The biaxial strain in the (001) plane at which the maximum atomic spin moment of Fe4Co (Fmmm) reaches 2.501 μB, within 0.004 μB, was sought by calculations at the PBEsol level with Quantum ESPRESSO. No runs can be carried out except at -1, 0, +1 and +2 %.

A first calculation was made at +2 %, yielding 2.527 μB.

A value above the target was obtained in the first run, which used a setting at one end of the range. The search is therefore continued on the one remaining side, with +1 %. The result is 2.503 μB. This lies within the tolerance, and the search is ended.